The task is to find the pressure that brings the minimum direct gap of LiICl2 (R-3m) to 1.663 eV, within 0.010 eV. Each run is a PBE+D4 calculation in CP2K. Runs are available only at 0, 1.5, 3 and 4.5 GPa.

The first run, at 1.5 GPa, gives 1.803 eV. The value lies above the target. One point does not fix the direction. So we try 3 GPa next, which gives 1.727 eV. Draw a straight line through the last two results. It meets the target near 4.3 GPa. We run the nearest setting, 4.5 GPa, and get 1.669 eV. This meets the target within the tolerance. The search took three runs.